The aim was to find the pressure at which the change in volume per atom of Ga2TeSe (P-6m2) reached -4.26 % within 0.50 %. This was determined from PBE+D3(BJ) calculations in GPAW. The grid of settings comprised 1, 2, 3 and 4 GPa only.

The initial setting was 2 GPa, giving -5.58 %. As the first result lay below the target and its dependence on the setting was not yet known, the next run was made at 1 GPa. This gave -3.15 %. Between 1 GPa and 2 GPa, two adjacent settings, the results enclosed the target of -4.26 %, but neither came within the tolerance. The closer of the two was 1 GPa, which gave -3.15 %. By linear interpolation, the target would be reached at about 1.5 GPa.